Selecting from films that contain aluminium by electron affinity

This search goes through 12 films that contain aluminium to find one whose electron affinity is 4.29 eV, within 0.06 eV. Candidates are run one at a time with r2SCAN in VASP 6.6.1. The following table gives the mean nearest-neighbour distance for each candidate, as obtained in earlier calculations.

| candidate | crystal structure | film | mean nearest-neighbour distance (Å) |
|---|---|---|---|
| AlInP2(100) | Pmn2_1 | 6.0 Å | 2.3780 |
| Al2Ge2O7(001) | C2/c | 13.7 Å | 1.7416 |
| Al2GaB3N6(10-10) | P31m | 8.6 Å | 1.5942 |
| Al4GaSb4As(010) | Cm | 6.5 Å | 2.5755 |
| Al2InSb2As(010) | Cm | 6.6 Å | 2.5564 |
| AlIn2Sb2As(010) | Imm2 | 19.8 Å | 2.6319 |
| Al2BAs3(010) | Imm2 | 11.4 Å | 2.2292 |
| AlGa2Sb2As(100) | Imm2 | 6.4 Å | 2.5594 |
| AlGa2As2P(010) | Cm | 5.9 Å | 2.3778 |
| Al2SbP(110) | – | 9 Å, P at the surface | 2.4461 |
| Al2GaInN4(010) | Cm | 8.1 Å | 1.8884 |
| ScAl2InN4(11-20) | P3m1 | 5.0 Å | 1.8929 |

To choose the next candidate, the workflow relies on earlier results for films that contain aluminium: in these, a larger mean nearest-neighbour distance mostly comes with a larger electron affinity.

The first candidate is Al2BAs3(010), and its electron affinity comes out as 3.98 eV. That is too low, so the next candidate has a larger mean nearest-neighbour distance: AlInP2(100), with 2.3780 Å. It gives 4.27 eV. Its result is within the tolerance, so the search stops here with this crystal as the answer.